To find a crystal with a volume per atom of 27.6 Å³ (within 0.4 Å³) among 9 crystals of space group P3m1, I ran PBE calculations in VASP 6.6.1, one candidate after another.

We already have the mean atomic mass for all of them, as listed here.

```
candidate  mean atomic mass (u)
Al2Ga3BN6                 29.83
TaNb2WC2                  95.77
Mg2CdO3                   34.84
TiTaCN                    63.71
TaMo7N8                   60.29
Hg6SeS5                  120.23
TiPbAsN                   86.00
CoPdPt                   120.14
HfSiSnC                   84.32
```

For crystals of space group P3m1, previous results suggest that where the mean atomic mass is higher, the volume per atom is mostly larger too. I let that guide the search.

I started with HfSiSnC, which came out at 19.0 Å³. Too low, so I moved to a crystal with a higher mean atomic mass, namely Hg6SeS5 (120.23 u), which gave 27.6 Å³. This crystal fits the target, so no further candidates needed checking.